This search goes through 12 crystals of space group Cc, calculating the density of each in turn with CHGNet 0.3.0 in the chgnet package, until one reaches 2.100 g/cm³ within 0.070 g/cm³.

For guidance, the known mean atomic mass of each candidate appears in the following table.

| candidate | mean atomic mass (u) |
|---|---|
| SiGe | 50 |
| AlB2N3 | 15 |
| Si5GeN8 | 23 |
| Ga2S3 | 47 |
| Mg2CdS3 | 43 |
| SiO2 | 20 |
| Si3GeC2 | 30 |
| ZnP2O6 | 25 |
| Ge2N2O | 38 |
| Si3Ge3N8 | 30 |
| Al2Se3 | 58 |
| Cu2GeS3 | 49 |

For crystals of space group Cc, a higher mean atomic mass has mostly gone with a higher density in earlier results. The choice is guided by that.

The first candidate is Si3GeC2, and its density comes out as 3.791 g/cm³. Too high. Turning to a lower mean atomic mass, the next candidate is SiO2 (20 u), which gives 2.087 g/cm³. This is the crystal that was looked for. It meets 2.100 g/cm³, and the search needed two runs.